We want to find the biaxial strain in the (0001) plane that brings the volume per atom of Zr4Ge3Sn (P3m1) to 21.58 Å³, within 0.04 Å³. The volume per atom is calculated with PBEsol, using GPAW 26.7.0. Runs are possible at -1.2, 0, +1.2 and +2.4 % and at no other setting.

The first run, at 0 %, gives 21.30 Å³. So far the result is too low. It is known that stretching a crystal usually gives it more volume, and this points to +2.4 % as the next setting. That run gives 21.90 Å³.

A linear estimate from the last two runs puts the target at about +1.1 %. We run the nearest available setting, +1.2 %, and get 21.59 Å³. This is within the tolerance, so the search ends here after three runs.